### Searching crystals that contain tin for a set band gap

Which of 10 crystals that contain tin had a band gap of 0.407 eV, within 0.100 eV? We calculated one candidate after another with WC in Quantum ESPRESSO 7.5. The geometries used here came from an earlier relaxation with PBEsol. Below is the mean atomic mass of each candidate, which was known before the search.

\begin{tabular}{lr}
\hline
candidate & mean atomic mass (u) \\
\hline
ZrSnPb2O6 (Pmm2) & 72 \\
Al2GeSnO6 (R3) & 34 \\
Hf4Zn3SnO12 (Im-3) & 61 \\
Si3Ge2Sn3 (R3m) & 73 \\
ZrHfPd2Sn2 (P-4m2) & 120 \\
ZrSnSe2S2 (C2) & 72 \\
HgSnSe (P4/nmm) & 133 \\
Li8SnO6 (R-3) & 18 \\
Sr2ZrTi2SnPb2O12 (I4mm) & 54 \\
SnO2 (rutile) & 50 \\
\hline
\end{tabular}

For crystals that contain tin, a higher mean atomic mass had mostly come with a smaller band gap in earlier results, so the search followed that trend. We started with Al2GeSnO6, which gave 1.370 eV. To bring the value down, we picked Hf4Zn3SnO12, with a higher mean atomic mass of 61 u, and obtained 3.533 eV. Hf4Zn3SnO12 did not follow the rule of thumb, and its result moved away from the target. The mean atomic mass was clearly not all that mattered, and we kept going. To bring the value down, we picked HgSnSe, with a higher mean atomic mass of 133 u, and obtained 0.000 eV. A straight line through the last two results put the target at a mean atomic mass of about 125 u. Of those left, ZrHfPd2Sn2 came nearest, at 120 u, and gave 0.445 eV. ZrHfPd2Sn2 met the target with 0.445 eV, after four runs.